### Setting the lattice thermal conductivity at 300 K of Mg2SiO4 (spinel) by adjusting the strain along [001] under uniaxial stress

To find the strain along [001] under uniaxial stress at which the lattice thermal conductivity at 300 K of Mg2SiO4 (spinel) comes to 29.73 W/(m K) (within 0.20 W/(m K)), I ran PET-OMAD-S calculations in UPET 0.3.1. Settings other than 0, +0.8, +1.6 and +2.4 % could not be run, so only those values are covered.

First try: 0 %, which gives 30.32 W/(m K). With the first run at the end of the range already too high, the search could only move one way. Running +0.8 % gave 29.76 W/(m K). That matches 29.73 W/(m K) within tolerance, so the search is done.